Which of 15 crystals that contain calcium has a mean nearest-neighbour distance of 2.5703 Å, within 0.0300 Å? The mean nearest-neighbour distance is calculated with CHGNet 0.3.0 in the chgnet package, one candidate at a time.

The mean atomic mass is already known for each candidate and is listed below.

```
candidate                  mean atomic mass (u)
CaBi2O4 (Imma)                             74.6
Ca3WO6 (R-3)                               40.0
CaBi2O4 (R3m)                              74.6
CaTi2PbO6 (P4/mmm)                         43.9
Ca2Pd2Ge (Fdd2)                            73.1
SrCaHf2O6 (P4/mmm)                         58.1
CaCo2P2 (I4/mmm)                           44.0
CaCu5 (P6/mmm)                             59.6
Ca2VGeO6 (P4/mmm)                          30.0
SrCaTi2O6 (I-42m)                          31.9
SrCaAl2O6 (P4/mmm)                         27.8
CaTi2GeO6 (Fm-3m)                          30.4
CaSnO3 (cubic perovskite)                  41.4
Ca2PI (R-3m)                               59.5
CaFeBrO2 (C2/m)                            41.6
```

The choice is guided by earlier results for crystals that contain calcium: in these, a higher mean atomic mass mostly accompanies a larger mean nearest-neighbour distance.

Starting with Ca3WO6, the result is 2.0675 Å.

The value lies below the target. The next candidate has a higher mean atomic mass: Ca2Pd2Ge, at 73.1 u, which gives 2.7417 Å.

By a linear estimate from the last two results, the target corresponds to a mean atomic mass of about 64.7 u. The nearest remaining candidate is CaCu5, at 59.6 u. It gives 2.5697 Å.

This crystal is the one sought, and the search ends here.